Target band gap of GaN (wurtzite): scan over strain along [0001] under uniaxial stress

Calculations with G0W0@PBE in VASP were used to find the strain along [0001] under uniaxial stress giving GaN (wurtzite) a band gap of 2.904 eV, within 0.010 eV. Relaxation of the structures had been done with PBEsol, ahead of the calculations listed here. Only the settings -2, -1, 0, +1 and +2 % were available for the runs.

At 0 %, the first run gave 3.130 eV.

Too high so far. One run alone could not show the direction, and a second was made at +2 %, with 2.905 eV.

With this the target was reached within the tolerance. The search took two runs in total.